### Which strain along [0001] under uniaxial stress gives AlGa2As2P (P3m1) the wanted volume per atom

This entry records a search over strain along [0001] under uniaxial stress for AlGa2As2P (P3m1). The target is a volume per atom of 22.370 Å³, within 0.030 Å³, and each run is a PW91 calculation in VASP. The available runs cover -2.4, -1.2, 0, +1.2 and +2.4 % and nothing in between.

Starting at +2.4 %, I obtain 23.054 Å³.

With the value too high, I used what is known from physics: stretching a crystal usually gives it more volume. That pointed me to 0 %, and the run gave 22.697 Å³.

From a straight line through the last two runs I expect the target near −2.2 %, so I go to −2.4 %, the closest available. The result is 22.359 Å³.

That is close enough, so no further runs were needed.